Tuning the strain normal to the plane of CdSi2SnO6 (C2/c) by biaxial strain in the (001) plane

The question is at which biaxial strain in the (001) plane the strain normal to the plane of CdSi2SnO6 (C2/c) equals −1.2 %, to within 0.1 %. It is answered by PBEsol calculations carried out in VASP. Runs are available only at the following settings: -2.4, -1.2, +1.2 and +2.4 %.

The first run is made at +1.2 % and gives −0.7 %.

Because a crystal that is stretched in a plane usually gets thinner across it, and the value obtained so far is too high, the search moves to +2.4 %. This run gives −1.3 %.

The result agrees with the target of −1.2 % within the tolerance. The search is complete after two runs.

The exact target value of −1.2 % lies at about +2.20 %, according to interpolation between runs.